The task was to find the biaxial strain in the (001) plane that brought the in-plane stress of CaCrO4 (I4_1/amd) to -1.0 GPa, within 0.2 GPa. Each run was a PET-OMat-S calculation done in UPET 0.3.1. We could only run calculations at -1.5, -0.75, +0.75 and +1.5 %, so we limited the search to these settings.

At +0.75 %, the first calculation gave 0.8 GPa.

At this point the value was too high. We knew that more stretching needs more tensile stress, so we chose -0.75 % as the next setting, on the side that this pointed to. It gave -0.9 GPa. That was close enough, and the search ended here.